At what biaxial strain in the (001) plane does the band gap of GaP (zinc blende) come to 1.504 eV, within 0.010 eV? This is answered by calculations with PBE+D3(BJ), carried out in Quantum ESPRESSO. The geometries were not relaxed with the method used for the values here, but with PBEsol. The settings covered by the runs are -2.25, -1.5, -0.75 and 0 %. No other settings can be checked with this data.

A first run is made at 0 %. It gives 1.587 eV.

The search started at one end of the available settings. That first value is too high, so the remaining candidates all lie on one side, and -1.5 % comes next. Its result is 1.421 eV.

A straight line through the last two runs reaches the target at about -0.75 %. The nearest available setting is -0.75 %, which gives 1.505 eV.

This meets the target of 1.504 eV within the tolerance. The search took three runs in total.